The strain along [001] under uniaxial stress at which Zn4SeS3 (Pm) attains a given volume per atom

For Zn4SeS3 (Pm), the aim is a volume per atom of 19.262 Å³, within 0.007 Å³, by adjusting the strain along [001] under uniaxial stress. Each run is calculated with LDA in SIESTA 5.4.2. Runs could be performed at -0.75, 0, +0.75 and +1.5 % and at no other settings.

At 0 %, the first run yields 19.312 Å³. Since stretching a crystal usually gives it more volume and the present value is too high, -0.75 % is the natural next setting. It yields 19.263 Å³. With this value inside the tolerance, no further runs are needed.